At which pressure does ZnSe (rock salt) attain a mean nearest-neighbour distance of 2.64 Å, within 0.01 Å? PBEsol calculations in the unnamed code address this. Runs are available at 0, 2, 4 and 8 GPa and at no intermediate values.

A first calculation at 4 GPa returns 2.60 Å. The value so far is too low. Since pressure usually brings the atoms closer together, the next run uses 2 GPa and gives 2.61 Å. Still short of the target after a step in the right direction, the search continues at 0 GPa, yielding 2.64 Å. This value is within the tolerance, and the search stops here after three runs.

In order of execution, the calculations discussed above are as follows.

| pressure (GPa) | mean nearest-neighbour distance (Å) |
|---|---|
| 4 | 2.60 |
| 2 | 2.61 |
| 0 | 2.64 |